The aim is to identify, among 11 crystals of four elements, one whose longitudinal speed of sound equals 7.9 km/s within 0.2 km/s. Each candidate is calculated separately in VASP using PBE. The following table lists the candidates together with their mean atomic mass, which is already known.

<table>
<tr><th>candidate</th><th>structure</th><th>mean atomic mass (u)</th></tr>
<tr><td>SiGe2PbO8</td><td>P2</td><td>42.4</td></tr>
<tr><td>LaLuGa2O6</td><td>P4/mmm</td><td>54.9</td></tr>
<tr><td>Ti2SnPbO6</td><td>P4mm</td><td>51.8</td></tr>
<tr><td>ZrNiRuSi2</td><td>I-4m2</td><td>61.4</td></tr>
<tr><td>Mg4SiSnO8</td><td>F-43m</td><td>26.6</td></tr>
<tr><td>Al3AsPN</td><td>P3m1</td><td>33.5</td></tr>
<tr><td>K4Ag2AsP</td><td>Amm2</td><td>59.8</td></tr>
<tr><td>Cs2HgPbF6</td><td>P4/mmm</td><td>78.8</td></tr>
<tr><td>MgCdSn2O6</td><td>R3</td><td>47.0</td></tr>
<tr><td>AlIn2Cu3O6</td><td>C2/m</td><td>45.3</td></tr>
<tr><td>Sc2AlInO6</td><td>R3</td><td>32.8</td></tr>
</table>

In earlier results for crystals of four elements, those with a higher mean atomic mass have, for the most part, a lower longitudinal speed of sound. The selection of candidates takes this into account.

The first candidate is SiGe2PbO8, whose longitudinal speed of sound comes out as 6.5 km/s. This lies below the target. With its lower mean atomic mass of 26.6 u, Mg4SiSnO8 is calculated next and gives 7.8 km/s. This lies within the tolerance around the target of 7.9 km/s, so this crystal is the one sought. The search required two runs.